Adjustment of strain along [100] under uniaxial stress to reach a set minimum direct gap for GaAlSb2 (Cm)

For GaAlSb2 (Cm), the strain along [100] under uniaxial stress giving a minimum direct gap of 0.58 eV, to within 0.01 eV, was sought through a series of calculations with PBEsol in VASP. Calculations could be carried out only at 0, +1.2, +2.4 and +3.6 %.

A first calculation at 0 % yielded 0.67 eV. The value from the first run was too high, and that run had already used a setting at the limit of the range. This left settings on one side only. The run with +1.2 % gave 0.58 eV. This lay within the tolerance, and no further settings were tried.